At what strain along [1-100] under uniaxial stress does the mean nearest-neighbour distance of HfNb2Mo3N6 (P3m1) reach 2.1964 Å, within 0.0010 Å? Calculations with PET-MAD-S 1.6 in UPET 0.3.1 answer this question. Runs are possible at -3, -1.5, 0, +1.5 and +3 % and at no other setting.

The search starts at 0 %, where the value is 2.2045 Å.

The current value is too high. Since stretching a crystal usually moves its atoms apart, the setting should move accordingly. The next run uses -3 %. Its value is 2.1877 Å.

A linear estimate from the last two runs puts the target near -1.4 %. We run at -1.5 %, the closest available setting, and obtain 2.1962 Å.

This meets the target of 2.1964 Å within the tolerance. The search stops after three runs.